# Search over pressure for a wanted minimum direct gap of AlInCu2O4 (P-3m1)

For AlInCu2O4 (P-3m1), the pressure was sought at which the minimum direct gap equals 1.255 eV, within 0.006 eV. The answer was obtained from PBE calculations in VASP. The answer has to be looked for among 0, 1.5, 3 and 4.5 GPa, since runs are possible at these settings only.

The first run, at 0 GPa, gave 1.213 eV. Since the first run already used an extreme setting and its value came out too low, the search could only continue in one direction. The next run was made at 1.5 GPa, which gave 1.243 eV. Going further in the same direction, a run at 3 GPa was made, giving 1.271 eV. The search ended without a suitable setting. The results for 1.5 GPa and 3 GPa, which are neighbours among the available settings, enclose the target of 1.255 eV, yet both lie outside the tolerance. 1.5 GPa comes closest, at 1.243 eV, and linear interpolation between the two gives about 2.1 GPa for the target.